Which of 11 films that contain aluminium has an ionisation energy of 5.44 eV, within 0.10 eV? We calculate the ionisation energy with TPSS in VASP, one candidate at a time. These calculations start from structures relaxed with PBEsol.

We already know the band gap of every candidate from earlier calculations. Here they are.

```
candidate            crystal structure                    film  band gap (eV)
Al2Ga4BiSbP4(11-20)                  –  8 Å, Bi at the surface            0.9
Al2BSbAs2(100)                    Imm2                   3.9 Å            1.7
Al3Ga2As3P2(100)                  Imm2                   4.0 Å            1.9
AlHO2(010)                        Pnma                   7.1 Å            4.2
Al3SbAs2(100)                     Imm2                  10.3 Å            0.7
Al2O3(11-20)                      R-3c                   9.5 Å            3.5
Al4Sb3As(010)                       Cm                  10.7 Å            0.5
ScAlGaN3(110)                     I4mm                   8.6 Å            1.7
Al3AsP2(11-20)                    P3m1                   9.8 Å            0.9
Sc2AlN3(100)                    Cmc2_1                  16.0 Å            1.0
AlGaO3(11-20)                      R3m                   6.2 Å            2.6
```

In films that contain aluminium, band gap and ionisation energy mostly rise together: a larger band gap goes with a higher ionisation energy. Earlier results show this, and we use it here.

The first candidate is Sc2AlN3(100). Its ionisation energy comes out at 2.59 eV. This is too low. So the next crystal should have a larger band gap. We take Al2O3(11-20), with band gap 3.5 eV. It gives 6.96 eV. A straight line through the last two results reaches the target at a band gap near 2.6 eV. The closest candidate still left is AlGaO3(11-20) (2.6 eV), which gives 6.80 eV. The result is above the target. Next: a crystal with a smaller band gap, namely Al2BSbAs2(100) (1.7 eV). Result: 5.41 eV. The result is within the tolerance of the target. We have found the crystal.